Which of these 15 crystals that contain scandium comes to a band gap of 1.693 eV within 0.100 eV? Candidates are taken one at a time, with PBE calculations in VASP 6.6.1.

For each candidate, the mean nearest-neighbour distance from previous calculations is listed below.

```
candidate          mean nearest-neighbour distance (Å)
ScAuGe (P4/nmm)                                 2.7864
YSc2Ga2N5 (R-3m)                                2.2346
LuScAl2O6 (Pmma)                                1.9422
ScAgTeS (P1)                                    2.5720
Sc2Zr3Al3 (Amm2)                                2.9924
Sc4InN5 (I4/m)                                  2.2146
Sr2ScTaO6 (Amm2)                                2.1295
ScGaN2 (Pna2_1)                                 2.0025
YSc6N7 (R-3m)                                   2.2813
ScAl2InN4 (Pmm2)                                1.9768
Sc4Zr3O12 (R-3)                                 2.0802
Y2Sc4AlN7 (C2/m)                                2.2324
ScAlCu2O4 (P-3m1)                               1.9048
ScTi6Sn6 (P6/mmm)                               2.8820
ScSbO4 (Cmmm)                                   2.0200
```

Earlier results for crystals that contain scandium show that those with a larger mean nearest-neighbour distance mostly have a smaller band gap, which guides the choice here. A first run on YSc6N7 returns a band gap of 0.000 eV. As the result is below the target, the next candidate should have a smaller mean nearest-neighbour distance. ScAlCu2O4, at 1.9048 Å, comes out at 1.772 eV. This crystal meets the target of 1.693 eV, so no further candidates need checking.